We have 14 crystals that contain scandium. We want one whose effective hole mass is 0.57 mₑ, give or take 0.09 mₑ. Candidates are calculated one by one with PBE in VASP. The table shows the minimum direct gap for every candidate, taken from earlier calculations.

\begin{tabular}{lr}
\hline
candidate & minimum direct gap (eV) \\
\hline
ScN (P6\_3/mmc) & 1.2 \\
ScTaO4 (I4\_1md) & 3.4 \\
YScGaN3 (P3m1) & 1.8 \\
LaLuSc2O6 (R32) & 3.8 \\
Y2ScInN4 (R-3m) & 1.5 \\
Sc4InN5 (Immm) & 0.8 \\
LuScTa2O8 (C2) & 4.0 \\
LaScO3 (P2/m) & 3.1 \\
Sc2HfSiO7 (Cm) & 4.6 \\
Sc2ZrS2N2 (P-6m2) & 0.8 \\
YSc4InN6 (C2) & 1.5 \\
Sc2In3N5 (R-3m) & 1.4 \\
CaSc2SnO6 (R-3) & 4.0 \\
ScIn3N4 (Cm) & 0.7 \\
\hline
\end{tabular}

Earlier results for crystals that contain scandium show a pattern. Those with a larger minimum direct gap mostly have a larger effective hole mass. This guides our choice.

Sc2ZrS2N2 comes first. Its effective hole mass is 0.25 mₑ. This is below the target. Next comes ScN, whose minimum direct gap is larger: 1.2 eV. It gives 0.34 mₑ. The last two results, joined by a straight line, point to a minimum direct gap of roughly 2.2 eV. Next: YScGaN3 (1.8 eV), result 0.63 mₑ. This crystal meets the target of 0.57 mₑ. The search is complete.